## Search over biaxial strain in the (0001) plane for a target strain normal to the plane of BaNaVF6 (P312)

Using GPAW with PBEsol, we change the biaxial strain in the (0001) plane for BaNaVF6 (P312) until its strain normal to the plane lies within 0.10 % of 1.30 %. Runs can be done only at -1, -0.5, +0.5 and +1 %.

A first calculation at +1 % yields −1.28 %. The current result is too low. Because a crystal that is stretched in a plane usually gets thinner across it, the step goes to +0.5 %. It gives −0.64 %. The linear estimate from the last two runs is about −1.02 %, so the next run is at −1 %, the closest available setting: 1.25 %. The result is close enough to 1.30 %, and the search ends here.

All runs described above appear below in the order in which they were carried out.

```
strain (%),normal strain (%)
1,-1.28
0.5,-0.64
-1,1.25
```